At which pressure does the basal-plane product of resistivity and mean free path of Re (hcp) come to 7.241 ×10⁻¹⁶ Ω m², within 0.020 ×10⁻¹⁶ Ω m²? The question is addressed by calculations with r2SCAN, carried out in the unnamed code. Calculations are available only at 0, 2.5, 5, 7.5 and 10 GPa, so the question can be answered only for these settings.

Starting at 0 GPa, the calculation returns 7.310 ×10⁻¹⁶ Ω m². Because the opening run at the extreme end of the range already produced a value above the target, the search could move in one direction only. At 2.5 GPa the result was 7.229 ×10⁻¹⁶ Ω m². With this value inside the tolerance, no further runs are needed. Between the runs, interpolation gives about 2.13 GPa as the setting for exactly 7.241 ×10⁻¹⁶ Ω m².